The aim was to identify, among 10 crystals that contain germanium, a crystal whose volume per atom equals 26.27 Å³ to within 0.50 Å³. Calculations at the r2SCAN+rVV10 level were run with VASP 6.6.1 for one candidate at a time. Known values of the mean atomic mass for the candidates are listed as follows.

\begin{tabular}{lrr}
\hline
candidate & structure & mean atomic mass (u) \\
\hline
CaZnGeSb2 & P-6m2 & 84.32 \\
Sc2Ge2O5 & P-3m1 & 35.02 \\
Si2GeC & P-4m2 & 35.20 \\
SiGe2C & P-6m2 & 46.34 \\
SiGeSn2 & R3m & 84.53 \\
ZnGeSe & P3m1 & 72.33 \\
Ge3SO6 & Cmcm & 34.59 \\
GeTe & rock salt & 100.11 \\
GeSe & rock salt & 75.80 \\
Ge4Se3S & Cm & 69.94 \\
\hline
\end{tabular}

For crystals that contain germanium, it was found earlier that the volume per atom is mostly larger where the mean atomic mass is higher. This trend is used in selecting candidates. A first calculation for ZnGeSe gave 19.32 Å³. The value falls short of the target. Accordingly, GeTe, whose mean atomic mass is higher at 100.11 u, was calculated next and yielded 26.37 Å³. This crystal is therefore the one that was sought, and the search is ended.